Calculations with PBE in GPAW are used to find a suitable strain along [100] under uniaxial stress for Si5Ge3 (Pm). The target is a volume per atom of 21.504 Å³. The tolerance is 0.020 Å³. Runs are possible only at the following settings: -2.4, -1.6, -0.8 and 0 %.

At 0 %, the first run gives 21.652 Å³. The current value is too high. It is known that stretching a crystal usually gives it more volume. The search therefore moves to −0.8 %, which gives 21.545 Å³.

The change moved the value toward the target without reaching it. The next run continues in the same direction, at −1.6 %. It gives 21.436 Å³. The search ends without a match. The settings −1.6 % and −0.8 % are adjacent, and their results bracket the target of 21.504 Å³. Neither is close enough. The nearest result is 21.545 Å³, from −0.8 %. Interpolating linearly between them gives about −1.10 %.